For In2Co (Fddd) we seek the pressure that brings its lattice parameter a to 5.12 Å, allowing a tolerance of 0.01 Å. The calculations are run with PBEsol in the unnamed plane-wave code. Only the settings 0, 2.5, 5, 7.5 and 10 GPa can be computed. Intermediate values are not available.

A first calculation at 0 GPa yields 5.15 Å. As the current value is too high and pressure usually shortens the lattice parameters, the search moves to 5 GPa. This gives 5.09 Å. From a linear estimate, about 2.5 GPa should hit the target. The closest available setting is 2.5 GPa, and its result is 5.12 Å. The value is now close enough to 5.12 Å, and no further runs are needed.